I searched 10 crystals of space group Cm that contain arsenic for an estimated Vickers hardness of 4.3 GPa within 0.1 GPa. The estimated Vickers hardness of each candidate was computed individually with GFN1-xTB in tblite 0.8.0. The mean nearest-neighbour distance of each candidate is known from earlier calculations and is listed in the following table.

```
candidate	mean nearest-neighbour distance (Å)
Al2GaAs2P	2.40
B4AsP3	1.99
Al7InAs3P5	2.39
Ga5SbAs3P	2.49
Al2GaAs3	2.43
AlGa3In2AsP5	2.43
AlGa3In2As3P3	2.43
AlGa4As3P2	2.43
Al7AsP6	2.39
Al5AsP4	2.39
```

Among crystals of space group Cm that contain arsenic, a larger mean nearest-neighbour distance has mostly gone with a lower estimated Vickers hardness in earlier results. This guided the choice of candidates. A first calculation for Al2GaAs2P gave 4.9 GPa. This is too high, so I turned to a crystal with a larger mean nearest-neighbour distance: Al2GaAs3, whose mean nearest-neighbour distance is 2.43 Å. It gave 4.3 GPa. That places the crystal within the tolerance, and the search among the candidates ended there.